Search among crystals of space group C2/m for a target formation energy

Sought: one of 12 crystals of space group C2/m with a formation energy of -0.4932 eV/atom, within 0.0800 eV/atom. Candidates are calculated one at a time with HSE06 in the unnamed plane-wave code. Earlier calculations give the mean nearest-neighbour distance for each candidate, as follows.

```json
[
  {"candidate": "MgP2O6", "mean nearest-neighbour distance (Å)": 1.57},
  {"candidate": "Y2Sc2InN5", "mean nearest-neighbour distance (Å)": 2.27},
  {"candidate": "NbW4Mo", "mean nearest-neighbour distance (Å)": 2.74},
  {"candidate": "CdSn5S6", "mean nearest-neighbour distance (Å)": 2.74},
  {"candidate": "BaW2Se6", "mean nearest-neighbour distance (Å)": 2.54},
  {"candidate": "AlGa2Au3O6", "mean nearest-neighbour distance (Å)": 1.98},
  {"candidate": "NbMoSi4", "mean nearest-neighbour distance (Å)": 2.62},
  {"candidate": "GeSn2Se4", "mean nearest-neighbour distance (Å)": 2.76},
  {"candidate": "Sn5PbTe6", "mean nearest-neighbour distance (Å)": 3.17},
  {"candidate": "SrW2O6", "mean nearest-neighbour distance (Å)": 1.96},
  {"candidate": "Zn2SeS", "mean nearest-neighbour distance (Å)": 2.53},
  {"candidate": "YSc2Cu3O6", "mean nearest-neighbour distance (Å)": 1.91}
]
```

For crystals of space group C2/m, earlier results link a larger mean nearest-neighbour distance to a higher formation energy in most cases. The choice follows this rule.

Starting with GeSn2Se4 gives a formation energy of -0.2597 eV/atom. Too high. Next is a crystal with a smaller mean nearest-neighbour distance: NbMoSi4, at 2.62 Å. It gives -0.5150 eV/atom. That is close enough to the target, and this crystal is the one looked for.